Which of 9 crystals that contain lead has an effective hole mass of 0.76 mₑ, within 0.05 mₑ? Candidates are calculated one by one with r2SCAN in the unnamed code. All structures were relaxed with PBEsol before these calculations.

For each candidate, minimum direct gap is already known from earlier calculations:

\begin{tabular}{lrr}
\hline
candidate & structure & minimum direct gap (eV) \\
\hline
In2Pb3O5F2 & I4/mmm & 2.553 \\
Sc2Pb3O5F2 & I4/mmm & 2.860 \\
RbTlPb2I6 & P4/mmm & 1.689 \\
Ba2SnPbO6 & I4/m & 0.836 \\
CdPb6Se7 & R-3m & 0.616 \\
Tl2Pb3O5F2 & I4/mmm & 1.746 \\
SiGe2PbO8 & Cmm2 & 1.404 \\
ZnPb6S7 & R-3m & 0.580 \\
MgPb6Se7 & R-3m & 0.610 \\
\hline
\end{tabular}

Among crystals that contain lead, earlier results link a larger minimum direct gap to a larger effective hole mass in most cases. The search uses this to pick the next candidate. Starting point CdPb6Se7, result 0.16 mₑ. This lies below the target. A crystal with a larger minimum direct gap is tried next: RbTlPb2I6, at 1.689 eV. The result is 0.17 mₑ. The result is below target, so In2Pb3O5F2, with a larger minimum direct gap of 2.553 eV, is next. It gives 0.77 mₑ. Target met. This crystal ends the search after three runs.